### Search over biaxial strain in the (001) plane for a set density in Al4SbAs3 (P-43m)

This search looks for the biaxial strain in the (001) plane giving Al4SbAs3 (P-43m) a density of 3.834 g/cm³, with a tolerance of 0.004 g/cm³. Each run is a PBEsol calculation in GPAW. The set-up allows 0, +0.75, +1.5 and +2.25 % only, so any answer has to come from one of these.

First run at 0 %: 3.863 g/cm³.

+1.5 % was chosen next because stretching a crystal usually lowers its density and the last value was too high. It comes out at 3.808 g/cm³.

Drawing a straight line through the last two points puts the target near +0.79 %. We run the nearest available setting, +0.75 %, and get 3.834 g/cm³.

That is within the tolerance of the target, so the search stops here after three runs.